The aim of this search is to identify, among 13 crystals of space group Pm, one whose density equals 8.349 g/cm³ to within 0.200 g/cm³. Each candidate was calculated individually with UPET 0.3.1 at the PET-MAD-S 1.6 level.

The mean atomic mass of each candidate is already known and is listed below.

```
candidate     mean atomic mass (u)
Mg3In3Si2                    59.19
GaAlP2                       39.66
Mg2Zn2TeSeS2                 56.26
AlIn2BN4                     40.43
HfTiSiGe                     81.77
NbVSb2O10                    39.10
TiW2MoGe8                    91.04
Hf5GeN8                      76.94
ZrPt3Si2Ge2                 109.74
Ga2In2SeS3                   68.03
ZnHgSi2B4C2                  38.94
Al12Sb2As9P                  53.02
AlInSbAs                     84.62
```

Among crystals of space group Pm, a higher mean atomic mass has in earlier results mostly gone with a higher density. The selection of candidates was guided accordingly.

The first candidate is NbVSb2O10, for which the density comes out at 4.441 g/cm³. Being below the target, this result points to a higher mean atomic mass. HfTiSiGe, with 81.77 u, was therefore calculated next and gives 8.235 g/cm³. This crystal meets the requirement, and no further candidates were examined.